We are looking for a crystal among 12 crystals of three elements whose shear modulus is 123.38 GPa, to within 6.00 GPa. Each candidate is calculated with r2SCAN in the unnamed code, one after the other. We start from the volume per atom of each candidate, which earlier calculations provide:

```
candidate	structure	volume per atom (Å³)
LiSc2Co	Heusler	16.491
YAl2N3	P-3m1	10.335
TiAlCu	I4mm	14.273
Ni2BC	Amm2	7.979
Sn2CO6	C2	11.965
Zr4HfO10	I4/m	10.945
Rb5Ca2As3	I4/mmm	36.194
VWGe	I4mm	14.441
Lu2Ga8Cu	P4/mmm	17.561
ZrV3N4	Pm-3m	9.647
TaNbN2	Imm2	10.826
Hg4SeS3	Cm	26.898
```

For crystals of three elements, previous results suggest that the volume per atom and the shear modulus tend to move in opposite directions: a larger volume per atom mostly means a lower shear modulus. The search makes use of this. The search begins with TiAlCu, with a shear modulus of 70.06 GPa. The target lies higher, so we went to a crystal with a smaller volume per atom: ZrV3N4, at 9.647 Å³, which gives 173.37 GPa. A straight line through the last two results puts the target at a volume per atom of about 11.885 Å³. Of the remaining candidates, Sn2CO6 (11.965 Å³) comes nearest, and it gives 17.53 GPa. The last two results define a straight line that reaches the target at a volume per atom of about 10.391 Å³. Among those left, YAl2N3 is closest (10.335 Å³), and its result is 127.35 GPa. This is within the tolerance, so this crystal is the one sought.